Search among crystals that contain boron for a target effective electron mass

The question was which of 12 crystals that contain boron came to an effective electron mass of 0.461 mₑ, within 0.030 mₑ. Candidates were calculated one after the other with r2SCAN+SOC in the unnamed plane-wave code.

The table below records the minimum direct gap of the candidates, taken from earlier calculations.

| candidate | structure | minimum direct gap (eV) |
|---|---|---|
| B3SbAsP | P3m1 | 1.6 |
| BN | wurtzite | 9.0 |
| YB3O6 | Ibam | 5.9 |
| ScBN2 | R3m | 3.0 |
| ScIn2BN4 | P3m1 | 0.9 |
| InCu2BSe4 | I-4 | 0.9 |
| AlCu2BSe4 | I-4 | 1.8 |
| K2ScBO4 | F-43m | 3.6 |
| K2InBO4 | F-43m | 2.7 |
| GaCu2BSe4 | I-4 | 1.3 |
| K2GaBO4 | F-43m | 4.2 |
| InBN2 | R3m | 1.2 |

Guide for the choice: in earlier results for crystals that contain boron, those with a larger minimum direct gap mostly also had a larger effective electron mass.

1. The search began with K2InBO4. Result: 0.413 mₑ.
2. Too low, so a crystal with a larger minimum direct gap was taken next: K2ScBO4 (minimum direct gap 3.6 eV). It gave 0.471 mₑ.

The value fell within the tolerance, so the search ended with this crystal.